Which of 11 crystals that contain zirconium has a formation energy of −3.29 eV/atom, within 0.10 eV/atom? To find out, we calculate the formation energy with PBEsol in VASP, one candidate at a time.

The table below collects the mean nearest-neighbour distance of each candidate, taken from earlier calculations.

```
candidate	structure	mean nearest-neighbour distance (Å)
La2ZrZnO6	Fm-3m	2.171
BaSrZrTiO6	Pmmm	2.160
Zr3Hf3C5N	P31m	2.290
ZrVMoSi6	P2	2.519
Zr4P3N	Pm-3m	2.548
Zr3HfSi4	Pmmm	2.727
Ce2ZrS6	P-3m1	2.696
Zr2HfVO8	I-42m	1.959
ZrHfSiSnS8	Pmmm	2.426
ZrZnO3	R3c	2.012
Zr3Nb2O10	C2/m	2.152
```

Past results for crystals that contain zirconium point the way, since a larger mean nearest-neighbour distance in these crystals has mostly come with a higher formation energy. First up is Zr3Hf3C5N, and its formation energy is −0.98 eV/atom. The value lies above the target. A crystal with a smaller mean nearest-neighbour distance should help, so Zr2HfVO8 (1.959 Å) is next, giving −3.26 eV/atom. So this is the crystal we set out to find, and it took two runs to get there.